The task: find the biaxial strain in the (0001) plane at which GeSn2Se6 (P-31m) has a maximum zone-centre phonon frequency without LO shift of 255.9 cm⁻¹, give or take 1.0 cm⁻¹. Calculations with rev-vdW-DF2, run in Quantum ESPRESSO, will answer it. For this question, the allowed settings are -1.2, 0, +1.2 and +2.4 %. A run at any other setting is not possible.

As a first run, we take 0 %. This gives 245.8 cm⁻¹.

This value is below the target, and one point alone does not show the direction to move. A second run at +2.4 % gives 230.6 cm⁻¹.

From the last two runs, a linear estimate puts the target at roughly −1.6 %. We take −1.2 %, the nearest available setting, and obtain 255.3 cm⁻¹.

That is within the tolerance of the target, so the search is finished.